Using HSE06@PBE in GPAW, the band gap is calculated for candidates from 13 crystals that contain tellurium in turn until one lies within 0.07 eV of 2.34 eV. All structures had previously been relaxed with PBEsol. The mean atomic mass is already known for every candidate and is listed below.

```
candidate,structure,mean atomic mass (u)
Cd7HgTe2Se6,Amm2,107.28
Na2YTe2F,Cmmm,68.18
InAgTeS,I2_12_12_1,95.59
Mg3TeS2,P31m,44.11
ZnAl2Te4,I-4,89.96
MgZnCd4Te4Se2,P3m1,100.64
Cd5PbTeS5,Cm,88.10
Mg3CdTe4,Amm2,86.97
WMo2TeO12,Cm,43.46
BeTe,wurtzite,68.31
AuPTe2O8,P2,50.93
K5AgTe3,P-62m,76.24
CaZnTeSe,R3m,78.01
```

The candidates are crystals that contain tellurium. For such crystals that contain tellurium, earlier results link a higher mean atomic mass with a smaller band gap in most cases. The choice relies on this link.

The first calculation, for CaZnTeSe, yields a band gap of 1.37 eV.

Since the value is below the target, a crystal with a lower mean atomic mass is chosen next. This is AuPTe2O8 (50.93 u), which gives 1.11 eV.

Contrary to the expected trend, AuPTe2O8 moved the value away from the target. The mean atomic mass is therefore not the only factor, and the search goes on. To bring the value up, WMo2TeO12 is calculated next, with a lower mean atomic mass of 43.46 u. It yields 2.35 eV.

The result matches the target of 2.34 eV within the tolerance, so this crystal is the one sought.